**Finding the biaxial strain in the (0001) plane that gives Zr3TiN4 (R-3m) a chosen mean nearest-neighbour distance**

This part searches for a value of the biaxial strain in the (0001) plane that brings the mean nearest-neighbour distance of Zr3TiN4 (R-3m) to 2.196 Å. Results within 0.001 Å count as a match. The method is PBEsol, and the program is Quantum ESPRESSO 7.5. We were limited to runs at -3, -2, -1 and 0 %.

At 0 %, the first run gives 2.225 Å. So far the result is too high. Since stretching a crystal usually moves its atoms apart, the next setting should be -1 %. The run with -1 % gives 2.216 Å. A straight line through the last two runs reaches the target at about -3.2 %. The nearest available setting is -3 %. It gives 2.196 Å. This value is close enough to 2.196 Å. No further runs are needed.